**Selection by density within a set of crystals of space group Cmmm**

The question is which of 10 crystals of space group Cmmm has a density of 5.40 g/cm³, within 0.20 g/cm³. The density is calculated one candidate at a time with PBEsol in VASP 6.6.1.

The table below lists the mean atomic mass of each candidate, which is already known.

```
candidate    mean atomic mass (u)
Hf2Mo2CN                    95.82
VW                         117.39
Al3Cu                       36.12
CrRhS2O2                    41.84
WSnO4                       61.09
Al8Ni6CuAg                  46.21
MnCo2Ni5                    58.28
Al6CuPt3Rh2                 84.71
Al4NiCuPt2                  77.54
V3PbO8                      40.67
```

Earlier results indicate a rule for crystals of space group Cmmm. Those with a higher mean atomic mass mostly show a higher density. The search relies on this rule.

Candidate one is MnCo2Ni5. Its calculated density is 9.15 g/cm³. Too high, so we move to a lower mean atomic mass. The candidate is Al3Cu, at 36.12 u. The calculation yields 4.07 g/cm³. The target is estimated at a mean atomic mass of about 41.92 u by a straight line through the last two points, and CrRhS2O2, with 41.84 u, is the closest remaining choice. It gives 5.34 g/cm³. This is the crystal that was looked for. No further candidates need to be checked.